Here the candidates are 11 crystals that contain sulfur, and the target is a minimum direct gap of 3.52 eV within 0.10 eV. We compute it with r2SCAN+D3(BJ) in GPAW 26.7.0 for one crystal at a time. We did not relax the structures again, since they had already been relaxed with PBE. The table lists the mean atomic mass of the candidates, which is known in advance.

| candidate | structure | mean atomic mass (u) |
|---|---|---|
| Zn2CdHgS4 | P3m1 | 72 |
| Mg2Cd2TeS3 | P3m1 | 62 |
| Cd4Te2SeS | Pm | 102 |
| MgCdSeS | P3m1 | 62 |
| Zn2Cd2SeS3 | Pm | 66 |
| CaMgS2 | R-3m | 32 |
| KNaH2S2 | Pm | 21 |
| CuInS2 | I-42d | 61 |
| BaMgS2 | R-3m | 56 |
| Zn2Hg2SeS3 | Pm | 88 |
| Mg2Zn2SeS3 | Pm | 44 |

For crystals that contain sulfur, earlier results suggest a simple rule: a higher mean atomic mass usually means a smaller minimum direct gap. We let this rule steer the search.

For Mg2Cd2TeS3, the first crystal we calculate, the minimum direct gap is 0.79 eV. With the value too low, the next choice is KNaH2S2, which has a lower mean atomic mass of 21 u and gives 3.46 eV. We have found the crystal we were looking for, after two runs.